We are given 15 crystals of space group Cm and need one with a minimum direct gap of 3.1 eV, to within 0.1 eV. Candidates are calculated one by one using mBJ in VASP 6.6.1. All geometries come from an earlier relaxation with r2SCAN.

For every candidate, the mean atomic mass is known in advance:

```
candidate,mean atomic mass (u)
In3SbAsP,95.4
Si5Ge5Sn2,61.7
Al2In4SbAs5,84.1
ZrSnPb2O6,72.0
AlGa2InO6,37.7
TiGeN2O,32.9
Ge2Sb2S5,61.0
Al4GaAs5,55.2
Cd4Te3Se,113.9
B3SbAsP,43.3
Ga3SbAsP,72.8
GaIn5As3P3,80.1
WSnO5,54.6
Al3SbAsP,51.4
Si5Ge3Sn2,59.6
```

To guide the choice, we use a trend from earlier results for crystals of space group Cm: those with a higher mean atomic mass mostly have a smaller minimum direct gap. To start, we take Si5Ge3Sn2, which gives 0.8 eV. As the value falls short of the target, the next candidate should have a lower mean atomic mass. This is TiGeN2O, at 32.9 u, which gives 3.1 eV. With this crystal the search ends after two runs.